Finding a crystal with a target minimum direct gap among crystals that contain selenium

We have 10 crystals that contain selenium and want one with a minimum direct gap of 4.2 eV, give or take 0.1 eV. Each candidate gets its own mBJ calculation in VASP 6.6.1. We take the structures as relaxed with PBE and do not relax them again. The mean atomic mass of every candidate is already known, as the table below lists.

```
candidate,structure,mean atomic mass (u)
Pb2TeSe,R-3m,155
MgCd3Se4,P3m1,85
NaCuSe,P4/nmm,55
ZnHgTeSe,Pmm2,118
In2CdSe4,spinel,94
NaBiTeSe,R3m,110
Cd2HgSe3,Imm2,110
Zr2Pb2Se5S,Amm2,102
Mg2SeS,P3m1,40
CsAlTeSe,Fmmm,92
```

Earlier data on crystals that contain selenium suggest that the mean atomic mass and the minimum direct gap move apart: a higher mean atomic mass mostly comes with a smaller minimum direct gap. The choice of candidates follows this.

We begin with Zr2Pb2Se5S, which gives 0.6 eV.

The result falls short. The next candidate, Mg2SeS, has a lower mean atomic mass of 40 u and yields 4.2 eV.

With that, the search finds its crystal and ends.